At what strain along [0001] under uniaxial stress does the volume per atom of TaWC2 (R-3m) reach 10.90 Å³, within 0.01 Å³? Calculations with PET-OMat-S in UPET 0.3.1 answer this question. The settings open to calculation are 0, +1.2, +2.4 and +3.6 %.

At +2.4 %, the calculation yields 10.95 Å³. The current value is too high. Since stretching a crystal usually gives it more volume, the setting should move accordingly. The next run uses 0 %. Its value is 10.85 Å³.

The last two runs define a straight line. It meets the target at roughly +1.2 %, so the next run is at +1.2 %. The value is 10.90 Å³. The tolerance is satisfied. The search therefore ends.